Selecting a crystal by maximum gap near the Fermi level among point defects in crystals that contain silicon

Among 16 point defects in crystals that contain silicon, a crystal with a maximum gap near the Fermi level of 3.70 eV, within 0.10 eV, is sought. Each maximum gap near the Fermi level comes from an r2SCAN calculation in VASP, done one candidate after another.

The table below lists the change in volume per atom of each candidate, taken from earlier calculations.

```
candidate   crystal structure                                          defect  change in volume (%)
MgSiN2                  I-42d                      Sb-doped, cell of 40 atoms                   2.8
TiSiN2O                  P2_1                                          25% Sc                   2.6
Si3Ge2SnN8                 Pm                      Cr-doped, cell of 28 atoms                   0.4
SnSiO4                P-42_1m                      In-doped, cell of 24 atoms                   1.1
Si3Sn                     R3m                      Sb-doped, cell of 28 atoms                  -0.4
SiO2                 P4_12_12                                          25% Sb                   9.5
Si3Ge5Sn2                  Cm                       B-doped, cell of 30 atoms                  -2.8
SiC                  wurtzite                      Cl-doped, cell of 36 atoms                   3.7
SiCO4                  I4_1md                                        12.5% Ga                   5.2
SiGeO4                   Cmmm  12.5% N, −1% biaxial strain in the (001) plane                   0.9
Si2N2O                 Cmc2_1                      Sb-doped, cell of 30 atoms                   3.2
SiGe7                    P3m1                      Al-doped, cell of 32 atoms                   0.7
Si6SnC7                   R3m                                        5.56% Ga                   0.7
Si7SnC8                    Cm                       N-doped, cell of 32 atoms                  -0.4
Si4Ge                      Cm                                          25% Ga                   0.2
Mg2SiGeN4                  Pc                                         6.25% S                   5.8
```

Among point defects in crystals that contain silicon, a larger change in volume per atom has mostly gone with a larger maximum gap near the Fermi level in earlier results. The search uses this as a guide.

The search begins with Sb-doped Si2N2O, which gives 2.25 eV. Mg2SiGeN4 with 6.25% S follows, as its change in volume per atom of 5.8 % is larger and the last result was too low. The result is 3.65 eV. That value lies within the tolerance, and the search among crystals ends here after two runs.